Calculations with LDA in VASP 6.6.1 were used to find the thickness of a film with (11-20) faces that brings the minimum direct gap of LiGaSe2 (R3m) to 1.34 eV within 0.04 eV. Prior to these calculations, the crystal structures were relaxed with PBE. Within this data set, the setting takes the values 4.1, 6.1, 8.1 and 10.1 Å only.

A first run was made at 8.1 Å. It gives 1.20 eV. The value is too low. To determine the direction of change, a second run at 10.1 Å was made, which gives 0.86 eV. The direction of the last step was wrong. Reversing it, the run at 4.1 Å gives 2.47 eV. The runs at 4.1 Å and 8.1 Å lie on either side of the target. The intermediate setting 6.1 Å gives 1.31 eV. This is within the tolerance, and the search ends after four runs.